We look for a crystal with a formation energy of -2.3154 eV/atom, within 0.0800 eV/atom. There are 9 crystals that contain silicon to choose from. Each candidate is calculated on its own, with PBE in GPAW.

For each candidate, the volume per atom is known from earlier work. Here are the values.

```
candidate          volume per atom (Å³)
Si3GeO8 (C2/m)                    8.526
Si3Sn5C4 (Pm)                    18.824
SiSe2 (P6_222)                   32.630
ZrTaSi2Ge2 (C2)                  16.398
MgSi2SnO7 (C2)                   11.666
ZrHfSi4 (F222)                   16.459
LaFePtSi2 (I-4m2)                17.330
TiPdSi2 (Pmn2_1)                 14.649
TiVSi4 (F222)                    13.511
```

We use a trend from earlier results. In crystals that contain silicon, a larger volume per atom usually comes with a higher formation energy. First we calculate TiVSi4. Its formation energy is -0.4991 eV/atom. This is too high. So we pick a crystal with a smaller volume per atom: Si3GeO8, with 8.526 Å³. It gives -2.2800 eV/atom. This is the crystal we were looking for.